Which of 13 crystals that contain silicon has an elastic constant C11 of 192.5 GPa, to within 10.0 GPa? The elastic constant C11 is calculated with PET-OMat-S+D3(BJ) in UPET 0.3.1, one candidate at a time. The table below gives the volume per atom of each candidate, taken from earlier calculations.

| candidate | structure | volume per atom (Å³) |
|---|---|---|
| SiGeSn4C4 | I-4 | 16.512 |
| ZnSiN2 | R-3m | 8.555 |
| Si5CN8 | I-4 | 8.907 |
| HfNiSi | half-Heusler | 15.552 |
| Zr3Si3N8 | R-3m | 10.872 |
| SiSe2 | CdI2 type | 21.447 |
| VCoSi | half-Heusler | 12.854 |
| Zr3Si3N8 | P-6 | 13.459 |
| CdSiN2 | R3m | 12.174 |
| HfSiC2 | P-4m2 | 12.957 |
| Hf3Si3N8 | P-6 | 13.397 |
| SiGeP2 | P3m1 | 22.812 |
| Ti3Si3N8 | R-3m | 9.593 |

Earlier results for crystals that contain silicon show that those with a larger volume per atom mostly have a lower elastic constant C11. We use this to guide the choice.

We begin with VCoSi, and its elastic constant C11 is found to be 321.2 GPa.

That is too high, so we turn to a crystal with a larger volume per atom: SiGeSn4C4, whose volume per atom is 16.512 Å³. It gives 198.9 GPa.

This crystal is therefore the one we wanted, found after two runs.